At what strain along [001] under uniaxial stress does the minimum optical phonon frequency of GeO2 (rutile) reach 138.38 cm⁻¹, within 0.50 cm⁻¹? Calculations with PBEsol in GPAW 26.7.0 are used to answer this. Runs can be performed only at -3, -2, -1 and 0 %.

At 0 %, the starting point, the result is 141.91 cm⁻¹. At the extreme setting used first, the value was too high. This leaves only the settings on one side to be tried. The run at −1 % gives 138.63 cm⁻¹. This falls within the tolerance of the target, so the search ends.